Adjustment of biaxial strain in the (001) plane to reach a set density for BaSe (rock salt)

For BaSe (rock salt), the biaxial strain in the (001) plane giving a density of 5.18 g/cm³, to within 0.01 g/cm³, was sought through a series of calculations with PBEsol in Quantum ESPRESSO. The available settings were limited to -1, -0.5, 0, +0.5 and +1 %, and no runs were made at other values.

The first run, at -0.5 %, gave 5.14 g/cm³.

The result up to this point was too low. Because stretching a crystal usually lowers its density, the setting was changed to -1 %. This gave 5.18 g/cm³. This was within the tolerance, and the search ended.